To find the pressure that gives Ti2PN (P4/mmm) a density of 4.735 g/cm³ within 0.010 g/cm³, I ran MACE-MPA-0 calculations in MACE 0.3.16. We can only run the calculations at 0, 3, 6, 9 and 12 GPa.

I started at 12 GPa, which gives 4.979 g/cm³. The value so far is too high. Since pressure raises the density, the next run was 6 GPa, which gave 4.857 g/cm³.

Drawing a straight line through the last two results puts the target near 0.0 GPa. I ran the nearest setting, 0 GPa, and got 4.730 g/cm³. That is close enough to 4.735 g/cm³, so no further runs are needed.